### Finding the biaxial strain in the (001) plane at which TaV2CN2 (Amm2) reaches a target density

The task is to tune the biaxial strain in the (001) plane for TaV2CN2 (Amm2) until its density is 9.35 g/cm³, give or take 0.02 g/cm³. Each run is a PBE calculation in VASP. The available settings are -2.4, -1.6, -0.8 and 0 %. No other values can be run.

The search begins at 0 %, where the value is 9.25 g/cm³. So far the value is too low. Physics helps here: stretching a crystal usually lowers its density. The next run therefore uses −1.6 % and gives 9.47 g/cm³. The linear estimate from the last two runs is about −0.73 %. We take −0.8 %, the closest available setting. The result is 9.36 g/cm³. That is close enough to 9.35 g/cm³. We stop here.